Among 12 crystals that contain selenium, we look for one whose transverse speed of sound comes to 1.40 km/s, with a tolerance of 0.04 km/s. We compute the transverse speed of sound candidate by candidate, using PET-MAD-S 1.6 in UPET 0.3.1.

The following table gives the mean atomic mass for each candidate, which is known before the search.

| candidate | structure | mean atomic mass (u) |
|---|---|---|
| MgBe4Se4S | Imm2 | 40.8 |
| ZnHgSeS | P3m1 | 94.3 |
| Sc2Sb2Te5Se | Pm | 105.0 |
| Ge4Sn3Te6Se | Cm | 106.5 |
| Mg2Ag4GeSnSe8 | C2 | 81.4 |
| Zn6TeSe3S2 | Pm | 68.4 |
| ZnCd2Se3 | I-4m2 | 87.9 |
| GaInTl2Se4 | I-42m | 113.6 |
| BaW2Se6 | C2/m | 108.8 |
| Zn3Cd3Te4Se2 | Pm | 100.1 |
| InCuSeS | R3m | 72.3 |
| Zn3HgTe3Se | Cm | 107.3 |

Earlier results show a trend for crystals that contain selenium. When their mean atomic mass is higher, their transverse speed of sound is mostly lower, so I let this guide the choice.

We start with Mg2Ag4GeSnSe8, whose transverse speed of sound comes out at 1.53 km/s.

This is above the target, so we pick a crystal with a higher mean atomic mass next: ZnCd2Se3, with a mean atomic mass of 87.9 u. It gives 1.90 km/s.

Instead of approaching the target, the result for ZnCd2Se3 moves away from it. So the mean atomic mass is only part of the picture, and we carry on. To bring the result down, we look for a crystal with a higher mean atomic mass. BaW2Se6, at 108.8 u, gives 1.85 km/s.

With the result above the target, we turn to a higher mean atomic mass. The candidate GaInTl2Se4 has a mean atomic mass of 113.6 u and gives 1.37 km/s.

That is close enough to 1.40 km/s, and the search ends with this crystal.